Using SevenNet-0 in SevenNet 0.13.0, we calculate the minimum optical phonon frequency of 10 crystals of the Cu3Au type one at a time until we find one at 66.40 cm⁻¹, within 3.00 cm⁻¹. Below is the mean atomic mass of each candidate, which is available before any of the new calculations.

| candidate | mean atomic mass (u) |
|---|---|
| LuMg3 | 62 |
| InPt3 | 175 |
| NiPt3 | 161 |
| Ni3Cu | 60 |
| TaCd3 | 130 |
| AlPt3 | 153 |
| GaPt3 | 164 |
| VAg3 | 94 |
| CrAu3 | 161 |
| Ni3Ge | 62 |

A useful guide comes from earlier results for crystals of the Cu3Au type: where the mean atomic mass is higher, the minimum optical phonon frequency is mostly lower. The first candidate is Ni3Ge, and its minimum optical phonon frequency comes out as 130.34 cm⁻¹. The result is above the target, which points to a crystal with a higher mean atomic mass. Next is TaCd3 (130 u), giving 90.90 cm⁻¹. From a linear estimate through the last two points, the target corresponds to a mean atomic mass near 172 u. The closest candidate left is InPt3, at 175 u, which yields 64.86 cm⁻¹. The target is reached by InPt3, at 64.86 cm⁻¹. In total the search took three runs.